### Adjusting biaxial strain in the (10-10) plane to reach a target band gap in LaCuO2 (R-3m)

Target for this search: a band gap of 2.540 eV for LaCuO2 (R-3m), within 0.010 eV, set by choosing the biaxial strain in the (10-10) plane. The runs are done with r2SCAN in the unnamed code. We can run the calculations at -1.6, -0.8, 0, +0.8 and +1.6 %, and at no other settings.

A first run at 0 % comes out at 2.738 eV.

Next comes −1.6 %, because the value is too high and one run alone does not tell which way to go. This gives 2.542 eV. This lies within the tolerance, so the search ends here.